# Finding the strain along [001] under uniaxial stress that gives PdSeS (P2_1/c) a chosen volume per atom

At which strain along [001] under uniaxial stress does the volume per atom of PdSeS (P2_1/c) reach 21.419 Å³, within 0.010 Å³? Calculations with rVV10 in the unnamed plane-wave code answer this. The choice is limited to -1, -0.5, 0, +0.5 and +1 %, since these are the only settings at which runs can be made.

The first run, at 0 %, gives 21.287 Å³. Here the value is too low, and stretching a crystal usually gives it more volume. This points to +1 % as the next setting, which yields 21.421 Å³. The result lies within the tolerance, and the search stops here.